Goal: find the share of N replaced by As at which the mean nearest-neighbour distance of InAlN2 (P3m1) reaches 1.9713 Å, within 0.0100 Å. We run PET-OMat-S calculations in UPET. The only settings we can calculate are 0, 12.5, 75 and 100 %.

We start at 12.5 % and get 2.0105 Å.

Too high so far, and the direction is unclear from a single run. We add a run at 0 %: 1.9774 Å. This is within the tolerance, so the search stops here.